The question is which of 12 crystals that contain indium has a band gap of 0.8 eV, within 0.1 eV. I calculated the band gap for one candidate at a time, with HSEsol in VASP 6.6.1. I took structures that had already been relaxed with PBEsol.

Below is the mean atomic mass of each candidate, known before the search.

| candidate | structure | mean atomic mass (u) |
|---|---|---|
| In2SbP | P-4m2 | 95.59 |
| AlInCu2O4 | C2/m | 41.61 |
| Al3In2As2P3 | R3m | 55.34 |
| ScInO3 | R32 | 41.55 |
| Sc2InN3 | I4/mmm | 41.13 |
| AlInO3 | P6_3/mmc | 37.96 |
| InAs | Cmcm | 94.87 |
| ScInN2 | P-4m2 | 46.95 |
| ScZnInO4 | R3m | 41.31 |
| InCuSeS | Pmm2 | 72.35 |
| Ga3In2As5 | C2 | 81.34 |
| AlIn2Cu3O6 | P-3m1 | 45.27 |

I went by a trend seen in earlier results for crystals that contain indium. Those with a higher mean atomic mass mostly have a smaller band gap. The search began with Sc2InN3. That gives 1.5 eV. The result is above the target. I moved to a crystal with a higher mean atomic mass, Al3In2As2P3 with 55.34 u. It comes out at 2.0 eV. With Al3In2As2P3, the rule of thumb failed. Other factors besides mean atomic mass matter here. We need a lower value, so we choose InCuSeS with its higher mean atomic mass of 72.35 u. It gives 0.9 eV. So this is the crystal that meets 0.8 eV.